Setting the density of BiFeO3 (R3c) through the biaxial strain in the (0001) plane

The aim here is to find the biaxial strain in the (0001) plane that gives BiFeO3 (R3c) a density of 8.98 g/cm³ within 0.01 g/cm³. All calculations were done with PBEsol in VASP 6.6.1. Only 0, +0.5, +1 and +1.5 % can be used as settings.

At +1.5 %, the first calculation yields 8.89 g/cm³. The value so far is too low. Since stretching a crystal usually lowers its density, I moved to +1 %, which gave 8.93 g/cm³. A linear estimate from the last two points gives about +0.37 %, so I chose the nearest available setting, +0.5 %. This yields 8.98 g/cm³. The value is within the tolerance, so the search was complete after three runs.